**A crystal with the chosen mean nearest-neighbour distance among crystals that contain silicon**

Among 10 crystals that contain silicon, which one reaches a mean nearest-neighbour distance of 2.3452 Å, to within 0.0200 Å? Candidates are calculated one by one with PBE in SIESTA.

The following table gives the known mean atomic mass for every candidate.

| candidate | mean atomic mass (u) |
|---|---|
| ZrHfCo4Si4 (C2/m) | 62 |
| Zn2SiGeN4 (Pc) | 36 |
| NiIrSi2 (P4mm) | 77 |
| Y3SiGeF (P-4m2) | 64 |
| ZrSiC2 (P6_3mc) | 36 |
| Cr6AlSi (Pm-3) | 46 |
| Cu2HgSiSe4 (I-4) | 84 |
| Si4Sn (Imma) | 46 |
| CoIrSi2 (Pmn2_1) | 77 |
| HfSiO4 (I4_1/amd) | 45 |

For crystals that contain silicon, earlier results suggest that a higher mean atomic mass mostly goes with a larger mean nearest-neighbour distance, and the choice of candidates follows this.

Starting with Cu2HgSiSe4, the mean nearest-neighbour distance is 2.4357 Å. The result is above the target. I turn to a crystal with a lower mean atomic mass, CoIrSi2 (77 u), which gives 2.3388 Å. That matches the target of 2.3452 Å, and the search stops after two runs.